Identifying a crystal with a chosen effective electron mass among crystals that contain selenium

Using r2SCAN+D3(BJ) in VASP, we calculate the effective electron mass of 14 crystals that contain selenium in sequence until one reaches 0.232 mₑ within 0.040 mₑ. For each candidate, the minimum direct gap is known from earlier calculations and is listed below.

```
candidate    structure  minimum direct gap (eV)
Bi4As2Se3        P-3m1                      0.5
In4Se3S             Cm                      0.9
In2SeS           P-3m1                      1.1
RbMg2AsSe        I-4m2                      1.1
In8Se5S3            Cm                      1.0
H4SeCN2       P2_12_12                      3.4
P8Se11S             P1                      2.1
Ga4Se3S             Cm                      1.6
Al2SeS              Cm                      2.7
WTeSe           P6_3mc                      1.4
BiSbTe2Se           C2                      0.7
Hf2Sn2Se5S3         Cm                      1.5
Bi2Sb2Te5Se       C2/m                      0.3
Mo2TeSe2S           Cm                      0.8
```

The choice of the next candidate follows a trend seen in earlier results for crystals that contain selenium: a larger minimum direct gap mostly accompanies a larger effective electron mass. The first candidate is Mo2TeSe2S, with an effective electron mass of 0.616 mₑ. This is too high, so a crystal with a smaller minimum direct gap follows: Bi2Sb2Te5Se, with 0.3 eV. It gives 0.107 mₑ. The last two results, joined by a straight line, point to a minimum direct gap of roughly 0.4 eV. Bi4As2Se3, with 0.5 eV, is nearest among those left and returns 0.109 mₑ. The value is too low. Next comes BiSbTe2Se, with a larger minimum direct gap of 0.7 eV, giving 0.247 mₑ. The search concludes with this crystal, which matches the target.